# The effective hole mass of crystals that contain oxygen and a search for a set value

Which of 10 crystals that contain oxygen has an effective hole mass of 2.38 mₑ, within 0.10 mₑ? We calculate the effective hole mass for one candidate at a time, using HSE06 in the unnamed code. Before these calculations, the structures had been relaxed with a different method, r2SCAN+rVV10. For each candidate, the band gap is already known from earlier calculations. The table shows these values.

| candidate | band gap (eV) |
|---|---|
| CO2 (rutile) | 8.4 |
| NiPtO4 (P-3m1) | 1.3 |
| NaCNO (Cm) | 6.1 |
| PbO (P6_3mc) | 2.4 |
| SrPbO2 (Pmc2_1) | 2.1 |
| CoMoTeO6 (P2_12_12) | 3.3 |
| CuCNO (Cm) | 4.0 |
| AgCNO (Cm) | 3.7 |
| SrPb3O4 (Pm) | 2.7 |
| Sr3PbO4 (Amm2) | 2.7 |

Earlier results for crystals that contain oxygen show a trend. Those with a larger band gap mostly have a larger effective hole mass. I used this to choose the next candidate.

For CO2, the first candidate, we get 2.93 mₑ. This is too high. So we pick a crystal with a smaller band gap: NaCNO, with 6.1 eV. It gives 2.40 mₑ. This is within the tolerance of the target. So this is the crystal we were looking for.